The biaxial strain in the (0001) plane that gives GaInO3 (R3c) a chosen band gap

For GaInO3 (R3c), the band gap depends on biaxial strain in the (0001) plane. The aim is a value of 3.867 eV, within 0.020 eV. The calculations are done with PBE0 in the unnamed plane-wave code. The crystal structures were relaxed beforehand with PBEsol. The settings at which a calculation may be performed are restricted to -0.8, 0, +0.8 and +1.6 %.

The first run is at +0.8 %. It gives 3.990 eV. Too high so far. One point cannot show the trend. The next run is at −0.8 %, and it gives 4.202 eV. Draw a straight line through the last two results. It meets the target near +1.73 %. The closest setting is +1.6 %, which gives 3.866 eV. The target is 3.867 eV, and this is within the tolerance. We stop here.